Finding the biaxial strain in the (001) plane that gives SiC (rock salt) a chosen volume per atom

The task was to set the biaxial strain in the (001) plane so that SiC (rock salt) had a volume per atom of 8.383 Å³, within 0.020 Å³. Calculations with PBEsol in SIESTA 5.4.2 answered it. The answer had to come from runs at 0, +1, +2 and +3 %. Those were the only settings allowed.

The first run was at +2 %. It gave 8.507 Å³. The current value was too high. The next step followed from the fact that stretching a crystal usually gives it more volume. We chose 0 %. It gave 8.290 Å³. Fitting a straight line to the last two points gave about +0.9 %. At +1 %, the nearest available setting, the value was 8.395 Å³. That met the tolerance. The search was over after three runs.